### Selection from crystals of space group P3m1 by effective hole mass

Which of 11 crystals of space group P3m1 has an effective hole mass of 0.902 mₑ within 0.050 mₑ? To answer this, the effective hole mass was calculated candidate by candidate using r2SCAN in VASP 6.6.1. The calculations used crystal structures that had been relaxed with PBEsol.

The table below lists the band gap of each candidate as known from earlier calculations.

```
candidate  band gap (eV)
TiSi3C4              1.3
GdLuO3               4.5
Mg8SeS7              3.4
AgSbSO               0.9
Al3As2P              1.7
ZrSi3C4              0.8
ScAl5N6              3.4
HfSi3C4              1.2
CaMg2BiAs            1.1
Al5GaN6              4.0
LaScO3               4.0
```

Among crystals of space group P3m1, a larger band gap has mostly gone with a larger effective hole mass in earlier results, and the selection was made accordingly. The calculation for HfSi3C4, taken first, yields 0.412 mₑ. Since the value falls short of the target, Al3As2P was taken next because of its larger band gap of 1.7 eV. The result is 0.304 mₑ. The result for Al3As2P moved away from the target, contrary to the rule of thumb, so the band gap alone does not determine the outcome. The search was continued. Since the value falls short of the target, Mg8SeS7 was taken next because of its larger band gap of 3.4 eV. The result is 0.761 mₑ. To raise the result, a candidate with a larger band gap was selected: Al5GaN6, with 4.0 eV. It gives 0.762 mₑ. This is below the target, so a crystal with a larger band gap was chosen next: GdLuO3, whose band gap is 4.5 eV. It gives 0.913 mₑ. This crystal is the one sought, and the search ends after five runs.